For MgSiO3 (Cmcm), we look for the strain along [010] under uniaxial stress at which the static permittivity equals 13.7 to within 0.1. Each run uses r2SCAN in the unnamed plane-wave code. The setting can take the values -1, 0, +1 and +2 %, and runs at intermediate settings are not possible.

At +1 %, the first result is 14.5. The first value is too high, and one point gives no direction. The run at +2 % returns 15.0. Drawing a straight line through the last two points gives about -0.6 %. The nearest setting we can use, -1 %, yields 13.7. That meets the target of 13.7 within the tolerance. The search ends after three runs.